## Effect of strain along [010] under uniaxial stress on the volume per atom of SnPb5Se2S4 (C2/m), with a target value in view

Question: what strain along [010] under uniaxial stress gives SnPb5Se2S4 (C2/m) a volume per atom of 27.409 Å³, within 0.030 Å³? The runs below use PBE as implemented in CP2K. Runs are available at -3, -1.5, 0, +1.5 and +3 % and at no other settings.

My first run is at -1.5 %. It gives 27.588 Å³.

So far the result is too high. Because stretching a crystal usually gives it more volume, the next run used -3 %. It gives 27.412 Å³. That is within the tolerance, so the search ends here.